At what thickness of a film with (100) faces does the ionisation energy of KMgSb (P4/nmm) reach 3.46 eV, within 0.03 eV? Calculations with HSE06@PBE in GPAW 26.7.0 are used to answer this. Structural relaxation was done separately, with PBE, before these calculations. The available settings are limited to 4.8, 9.7, 14.5 and 19.4 Å.

The first run, at 9.7 Å, gives 3.89 eV. Being above the target, this result alone does not show which way to move. A run at 4.8 Å gives 3.46 eV. The target value 3.46 eV is reached within the tolerance, which ends the search.